Finding the biaxial strain in the (001) plane that gives Ca2H2BrCl (P4mm) a wanted minimum direct gap

At which biaxial strain in the (001) plane does the minimum direct gap of Ca2H2BrCl (P4mm) reach 4.404 eV, within 0.006 eV? This is answered with r2SCAN+D3(BJ) calculations in GPAW 26.7.0. The available settings are -3, -2, -1 and 0 %. Runs at other values are not possible.

Starting at 0 %, the value comes out as 4.442 eV. First run: extreme setting, value too high. Only the settings on one side remain, so -2 % comes next. Result: 4.358 eV.

From the last two results, a straight line meets the target at roughly -0.9 %. The run at -1 %, the closest available, gives 4.400 eV. This is within the tolerance, so the search stops here.